**Finding a crystal with a given density among crystals that contain antimony**

Using PET-OMAD-S in UPET 0.3.1, we calculate the density of 12 crystals that contain antimony one at a time until we find one that reaches 4.6 g/cm³ within 0.1 g/cm³.

We already know the mean atomic mass of all the candidates, and it is given in the following table.

```
candidate       structure  mean atomic mass (u)
In5BiSb4            I-4m2                 127.0
PbSb2Te4            I-4m2                 137.3
Ga6Sb2AsP3             C2                  69.1
Ga2In5Sb7             R3m                 111.8
Sb2PS2               C2/m                  67.7
La2SbAs            P4/mmm                 118.6
Ta3Sb               Pm-3n                 166.2
Al3Ga3Sb2As2P2         Pc                  62.1
Al2Ga2Sb3P          P-4m2                  73.7
BaSrHgSb2            P3m1                 133.8
AlIn4SbAsP3            P1                  77.6
SrZn2Sb2            P-3m1                  92.4
```

Within crystals that contain antimony, earlier results show that a higher density is mostly found together with a higher mean atomic mass, and we let this guide the choice.

1. Our first choice is AlIn4SbAsP3, for which we obtain 4.9 g/cm³.
2. This is too high, so a crystal with a lower mean atomic mass is chosen next: Al2Ga2Sb3P, with a mean atomic mass of 73.7 u. It gives 4.6 g/cm³.

Since this is within the tolerance of the target, this crystal is the one we were looking for.